Setting the biaxial strain in the (001) plane to get the target mean nearest-neighbour distance for Fe2Ni3Pt3 (Pmm2)

To see where the mean nearest-neighbour distance of Fe2Ni3Pt3 (Pmm2) comes to 2.4898 Å within 0.0007 Å, I varied the biaxial strain in the (001) plane and calculated each case with PBEsol in Quantum ESPRESSO. Of all the settings, only 0, +0.8, +1.6 and +2.4 % are open to me for runs.

Starting at +2.4 %, I got a value of 2.4831 Å. The value from my first run was too low, and that run had used the last setting available in that direction. That left one side only, so I tried +0.8 % and got 2.4939 Å. From a linear estimate based on the last two results, the target should lie near +1.41 %. I ran the closest available setting, +1.6 %, and got 2.4897 Å. This meets the target of 2.4898 Å within the tolerance, and I ended the search after three runs.